This section searches 13 crystals of four elements for an effective hole mass of 0.927 mₑ, within 0.050 mₑ. Each candidate is calculated in turn with PBEsol in GPAW. Before these calculations, all structures were relaxed with r2SCAN. For each candidate, the minimum direct gap is already known from previous calculations. The table collects these values.

| candidate | structure | minimum direct gap (eV) |
|---|---|---|
| SnPbI2F2 | P4mm | 1.716 |
| GeSnTeSe | R3m | 0.445 |
| GaBSbAs | R3m | 0.856 |
| SrTiAl2O6 | P4/mmm | 0.881 |
| CuBSeS | P-4 | 1.702 |
| ZnCd2HgS4 | P3m1 | 0.579 |
| SrZrAl2O6 | P4/mmm | 2.281 |
| NbPb2BiO6 | Amm2 | 1.800 |
| Mg5Zn3Se4S4 | Cm | 1.784 |
| Si2GePbO8 | P3m1 | 1.375 |
| Zn7HgTe7Se | Pm | 0.459 |
| MgZnHgTe3 | Cm | 0.701 |
| Al2GaSb2As | Imm2 | 0.522 |

The choice of candidates is guided by earlier results. For crystals of four elements, those with a larger minimum direct gap mostly have a larger effective hole mass.

Al2GaSb2As is calculated first. It gives 0.117 mₑ. The result is too low. So the search turns to a larger minimum direct gap. The choice is Si2GePbO8, at 1.375 eV. Its result is 2.723 mₑ. The straight line through the last two results points to a minimum direct gap of about 0.787 eV. The next candidate is GaBSbAs, at 0.856 eV. Its value is 0.148 mₑ. The last two results define a straight line. It reaches the target at a minimum direct gap of about 1.013 eV. SrTiAl2O6 is nearest among those left, at 0.881 eV, and it gives 0.627 mₑ. This search found no crystal that meets the target of 0.927 mₑ. After four runs, the expected minimum direct gap lies between 0.881 eV and 1.375 eV. None of the candidates not yet tried has a value there. The closest result came from SrTiAl2O6, at 0.627 mₑ.